Calculations with PET-OMAD-S in UPET are used to find the strain along [010] under uniaxial stress at which NbWO4 (Cmmm) has a mean nearest-neighbour distance of 2.0003 Å, within 0.0010 Å. Only the settings -0.8, 0, +0.8 and +1.6 % are available for runs.

A first run is made at 0 % and gives 1.9854 Å. The value obtained so far is too low. Since stretching a crystal usually moves its atoms apart, +0.8 % was run next, and 1.9931 Å was obtained. By linear estimate, the target should be reached at about +1.55 %. The next run is therefore made at +1.6 %, which gives 2.0001 Å. This is within the tolerance, and the search ends after three runs.